Here the target is a mean nearest-neighbour distance of 1.822 Å for Si3GeO8 (R-3), within 0.001 Å, and the quantity we vary is the biaxial strain in the (0001) plane. Calculations are done with PBEsol in VASP 6.6.1. Keep in mind that calculations are available only at -1.5, 0, +1.5 and +3 %, so the answer has to be one of these settings.

The calculation at 0 % comes out at 1.811 Å. So far the result is too low. Recall that stretching a crystal usually moves its atoms apart. Following that, we try +3 % next and obtain 1.822 Å. That is close enough to the target of 1.822 Å, and the search ends after two runs.